### Finding the biaxial strain in the (0001) plane that gives SnPb4TeSe4 (R3m) a chosen volume per atom

My aim was to find the biaxial strain in the (0001) plane for which the volume per atom of SnPb4TeSe4 (R3m) comes to 28.303 Å³ with an accuracy of 0.030 Å³. I did this with LDA in SIESTA 5.4.2. Runs were possible only at -2.25, -1.5, -0.75 and 0 %, so I had to choose from these values.

I started at 0 % and got 28.686 Å³. The value so far was too high. Since stretching a crystal usually gives it more volume, I moved to −1.5 %, which gave 28.293 Å³.

Since this lies within the tolerance, I took it as the final result and stopped. From an interpolation between the runs, 28.303 Å³ itself would be reached at about −1.462 %.